# Screening of point defects in crystals that contain carbon for a given change in volume per atom

Calculations with LDA in SIESTA 5.4.2 were used to find which of 12 point defects in crystals that contain carbon has a change in volume per atom of 0.864 %, within 0.200 %. We calculated one candidate at a time. Earlier calculations provide the distance to the site's neighbours for every candidate. These values are given in the following table.

```
candidate	crystal structure	defect	mean distance to neighbours (Å)
Ca2Sc2P2C	P-6m2	25% Ge	2.967
GeSn3C2	P3m1	25% B	2.251
NbSi3C4	P3m1	25% N	2.118
SiGe2C	R3m	14.3% S	2.213
Si3C	R-3m	4.17% P	1.996
Si6SnC	P-42m	4.17% In	2.555
GaMo2C	P6_3/mmc	25% Sn, +1.2% biaxial strain in the (0001) plane	2.986
SiC	P6_3mc	25% Ni	1.892
SnC	P3m1	8.33% N	1.531
Hf2TlC	P6_3/mmc	25% S	2.437
NbC	rock salt	25% Sn	2.258
Ta4NbC5	R-3m	25% W	2.178
```

Earlier results for point defects in crystals that contain carbon show that those with a larger distance to the site's neighbours mostly have a larger change in volume per atom. This trend guides the choice of candidates.

The first calculation, for SnC with 8.33% N, gave 0.224 %. To raise the result, the next candidate needed a larger distance to the site's neighbours. Si3C with 4.17% P, with 1.996 Å, gave 0.286 %. With the result below the target, we turned to NbSi3C4 with 25% N, whose distance to the site's neighbours of 2.118 Å is larger. It yielded 2.030 %. The search ended without a match. Given the results so far and the rule that guided the search, the wanted crystal should have a distance to the site's neighbours between 1.996 Å and 2.118 Å. None of the untried candidates falls within this interval. The closest result was that of Si3C with 4.17% P, at 0.286 %.